Setting biaxial strain in the (010) plane for a target volume per atom in Mg5Zn5AgAu (Pm)

Which biaxial strain in the (010) plane gives Mg5Zn5AgAu (Pm) a volume per atom of 17.551 Å³? The tolerance is 0.008 Å³. Runs with PBEsol in VASP 6.6.1 settle this. Each run must use one of the settings -1.5, -1, -0.5 and 0 %.

Run one is at −0.5 %. It gives 17.602 Å³. The value so far is too high. It is known that stretching a crystal usually gives it more volume. The next setting is chosen on the side this points to. That setting is −1.5 %. It gives 17.494 Å³. The last two runs define a straight line. It meets the target at about −0.97 %. At −1 %, the nearest setting, the value is 17.556 Å³. This lies within the tolerance, and the search ends.